Finding a target maximum zone-centre phonon frequency without LO shift among crystals that contain cobalt

Which of 15 crystals that contain cobalt has a maximum zone-centre phonon frequency without LO shift of 351 cm⁻¹, within 6 cm⁻¹? We calculate the maximum zone-centre phonon frequency without LO shift with MACE-MPA-0 in MACE 0.3.16, one candidate at a time. The mean atomic mass is known for all candidates. The table collects it.

```
candidate,structure,mean atomic mass (u)
TiCoCu2,P4mm,58.5
HfAlCo2,P4/mmm,80.8
TiCo2Ge,Heusler,59.6
Al6CoAg,P-6m2,41.1
CoNi2Cu,Pmm2,60.0
Co3Pd3PtW,P-4m2,109.4
Ta2Co3Ag,R-3m,107.8
Ta2Co3PtRu2,C2/m,117.0
FeCoNiPd,Pmmm,70.0
Fe3Co2Ni2,Cm,57.5
AlFeCo2,P4/mmm,50.2
KScCo2O6,P4/mmm,29.8
Fe2Co2NiPt,P4mm,80.6
CoNi4Si10,C2/m,38.3
CoNi2Pt,Pmmm,92.8
```

The choice follows a trend seen in earlier results for crystals that contain cobalt. Those with a higher mean atomic mass mostly have a lower maximum zone-centre phonon frequency without LO shift.

The first candidate is CoNi2Cu. It gives 256 cm⁻¹. Since the value lies below the target, we move to a lower mean atomic mass and take CoNi4Si10, at 38.3 u. It yields 343 cm⁻¹. We need a higher value, so we choose KScCo2O6, with a lower mean atomic mass of 29.8 u. Its result is 614 cm⁻¹. After three runs, we stop the search. The rule and the results point to a mean atomic mass between 29.8 u and 38.3 u, and no candidate we have not yet tried lies in that window. CoNi4Si10 comes closest, with 343 cm⁻¹.